The goal is a Debye temperature of 300 K, within 10 K. The candidates are 13 crystals that contain indium. We calculate them one after the other with PET-MAD-S 1.6, using UPET 0.3.1.

Here is the mean nearest-neighbour distance for each candidate, taken from earlier calculations.

| candidate | structure | mean nearest-neighbour distance (Å) |
|---|---|---|
| Ga2In2SbP3 | Fmm2 | 2.46 |
| GaIn3Sb3N | Amm2 | 2.41 |
| Ga2InAsP2 | I-4m2 | 2.43 |
| GaIn5SbP5 | Pmm2 | 2.54 |
| Ga3In2AsN4 | P1 | 2.05 |
| InIrBi | half-Heusler | 2.82 |
| In2SbP | P-4m2 | 2.65 |
| In4SbAs2P | P-42m | 2.63 |
| Y2In5N7 | R-3m | 2.35 |
| AlIn2N3 | I-4m2 | 2.04 |
| In2Cu2SeS3 | C2 | 2.36 |
| InSb | R-3m | 3.04 |
| GaIn6P7 | R3m | 2.51 |

This rule holds for crystals that contain indium in earlier results: if the mean nearest-neighbour distance is larger, the Debye temperature is mostly lower. It guides the search.

The search begins with GaIn5SbP5, which gives 275 K. This is too low. So we pick a crystal with a smaller mean nearest-neighbour distance: Ga2In2SbP3, with 2.46 Å. It gives 304 K. This matches the target of 300 K. The search ends here.